Among 8 crystals that contain magnesium, a crystal with a band gap of 4.7 eV ± 0.1 eV is sought. Candidates are calculated one after another using Quantum ESPRESSO at the PBE0 level. Prior to these calculations, the structures had been relaxed using r2SCAN. The mean atomic mass is known for all candidates, as shown in the table.

```
candidate   structure  mean atomic mass (u)
MgCdB4H16        Cmm2                     9
MgScS2I         I-4m2                    52
MgZnCo2F10         C2                    28
MgB2H8         P4_2nm                     5
Mg2FeH6         Fm-3m                    12
MgH2           rutile                     9
MgZnFe2F10         C2                    28
MgV2ZnF10          C2                    27
```

In earlier results for crystals that contain magnesium, the mean atomic mass and the band gap mostly move in opposite directions: a higher mean atomic mass goes with a smaller band gap. This trend is used in selecting the next candidate.

1. A first calculation for MgB2H8 gave a band gap of 7.4 eV.
2. To bring the value down, the search moved to a higher mean atomic mass: MgZnCo2F10, with 28 u, gave 4.3 eV.
3. A straight line through the last two results put the target at a mean atomic mass of about 25 u. Of the remaining candidates, MgV2ZnF10 came nearest (27 u) and gave 4.1 eV.
4. This step, with MgV2ZnF10, went the wrong way despite the rule of thumb, and the mean atomic mass alone clearly does not settle the matter. The search is continued. As the last result is too low, Mg2FeH6, with a lower mean atomic mass (12 u), was calculated next and gave 4.7 eV.

The value falls within the tolerance, so the search was stopped at this crystal.